Which of 12 crystals that contain oxygen has a density of 7.71 g/cm³, within 0.20 g/cm³? The density is calculated with r2SCAN in VASP, one candidate at a time.

For every candidate, the mean atomic mass is known in advance, as the table shows.

| candidate | mean atomic mass (u) |
|---|---|
| Y2Si2O7 (P2_1/c) | 31.45 |
| Na2NbVO6 (Fm-3m) | 28.58 |
| KLaZr2O6 (P4/mmm) | 45.64 |
| SiPbO4 (I4_1md) | 49.88 |
| Hf3GeO8 (P2/m) | 61.34 |
| SrCdO2 (P4/mmm) | 58.01 |
| BaSrCo2O6 (P-6m2) | 43.88 |
| SiGeSn2O8 (Immm) | 38.84 |
| CaRhO3 (Cmcm) | 38.20 |
| Cu2PbO2 (I4_1/amd) | 73.26 |
| SrCa2Ti3O9 (Amm2) | 30.36 |
| Ca2VInO6 (P4/mmm) | 34.19 |

In earlier results for crystals that contain oxygen, a higher density mostly came with a higher mean atomic mass, so the mean atomic mass serves as a guide.

The first candidate is Hf3GeO8, with a density of 8.75 g/cm³. That is too high, so a crystal with a lower mean atomic mass is next: SiPbO4, whose mean atomic mass is 49.88 u. It gives 7.59 g/cm³. That matches 7.71 g/cm³ closely enough, so this crystal is the one.